**Maximum zone-centre phonon frequency without LO shift of Na2S (antifluorite) and the biaxial strain in the (001) plane required for a given value**

This entry determines, by calculations with PBE in ABINIT, the biaxial strain in the (001) plane that brings the maximum zone-centre phonon frequency without LO shift of Na2S (antifluorite) to 207.7 cm⁻¹ within 1.0 cm⁻¹. Calculations are available at the following settings only: -1.6, -0.8, 0, +0.8 and +1.6 %.

A first run at +1.6 % gives 189.6 cm⁻¹. The search began at the end of the range. That first value was too low. So the remaining settings all lie on one side. Next comes 0 %, which gives 198.1 cm⁻¹. The straight line through the two most recent results meets the target at about −1.81 %. The nearest possible setting is −1.6 %, and it gives 209.8 cm⁻¹. The results at −1.6 % and 0 % lie on either side of the target. A run at the intermediate setting −0.8 % gives 203.9 cm⁻¹. The target of 207.7 cm⁻¹ lies between the results for −1.6 % and −0.8 %, which are neighbouring settings, but neither falls within the tolerance. The closer of the two is −1.6 %, at 209.8 cm⁻¹. A linear interpolation between them reaches the target at about −1.32 %.